To find the share of Na replaced by Li at which Na6CdBr8 (Fm-3m) has a maximum zone-centre vibration frequency of 218 cm⁻¹ (within 9 cm⁻¹), I ran a series of PBEsol calculations with the unnamed code. Keep in mind that the available settings are limited to 0, 33.3, 50, 83.3 and 100 %.

The search begins at 0 %, which gives 198 cm⁻¹.

The first run used the setting at the very end of the range, and its result was too low, so the search continued with the settings on the only side left, beginning with 33.3 %. It gave 242 cm⁻¹. Since 0 % and 33.3 % are neighbours and their results fall on either side of 218 cm⁻¹, there is no setting left between them to try. Neither is within the tolerance, so the best we can report is 0 % with 198 cm⁻¹, along with a linear estimate of about 15 % for where the target would be reached.